On the thickness of a film with (11-20) faces required for a specified density of states near the Fermi level in TaWN2 (P-6m2)

The aim is to determine the thickness of a film with (11-20) faces at which the density of states near the Fermi level of TaWN2 (P-6m2) reaches 0.35 states/eV per atom to within 0.02 states/eV per atom. The question is addressed through calculations with PBEsol in CP2K. Prior to these calculations, the crystal structures were relaxed with PBE. Runs were possible at 4.4, 5.8, 7.3 and 8.7 Å only, and the discussion below is confined to these settings.

Beginning at 5.8 Å, the first run returns 0.59 states/eV per atom. As the value exceeds the target and the direction of change is not yet known, a second run is carried out at 7.3 Å. It gives 0.44 states/eV per atom. Since the direction was correct but the step too small, the search proceeds further, to 8.7 Å, where the value is 0.35 states/eV per atom. The deviation from the target is within the tolerance. The search is accordingly complete after three runs.